Using ABINIT with PBEsol, we search for the strain along [100] under uniaxial stress at which the band gap of AlGaIn2N4 (Cm) comes to 0.497 eV within 0.006 eV. We can run calculations at -0.75, 0, +0.75 and +1.5 %, and at no other settings.

A first calculation at −0.75 % yields 0.609 eV. Next came 0 %, which gave 0.574 eV. It was chosen because the first run, made at the outermost setting, had produced a value that was too high, leaving only the settings on one side.

A linear estimate through the two most recent results points to about +1.65 %. At +1.5 %, the nearest setting available, we get 0.493 eV. The result falls within the tolerance, which completes the search in three runs.